Finding a target effective electron mass among crystals of three elements

The runs below search 9 crystals of three elements for one whose effective electron mass is 0.086 mₑ, allowing 0.010 mₑ either way. Each run covers one candidate and uses LDA in CP2K. The geometries were not relaxed with the method used for the values here, but with r2SCAN.

Earlier calculations give the minimum direct gap for every candidate, as shown in the following table.

```
candidate  structure  minimum direct gap (eV)
Ga3B2N5        I-4m2                     2.97
Mg2As2O7        C2/m                     3.28
Cd6Te5S        P-4m2                     0.41
Sc3Al2N5        C2/m                     1.31
Mg2Cd3Te5        R3m                     0.92
Mg4Zn3O7        R-3m                     2.28
ScInO3           R-3                     3.31
Mg2ZnO3        P-6m2                     2.26
YIn5N6          P31m                     0.48
```

For crystals of three elements, the minimum direct gap and the effective electron mass have mostly risen together in earlier results. Those with a larger minimum direct gap tend to have a larger effective electron mass, and this guides the choice.

First, Mg4Zn3O7 is calculated. Its effective electron mass is 0.306 mₑ. Too high, so the next choice is YIn5N6, whose minimum direct gap is smaller (0.48 eV). The result is 0.085 mₑ. This crystal meets the target of 0.086 mₑ, which ends the search.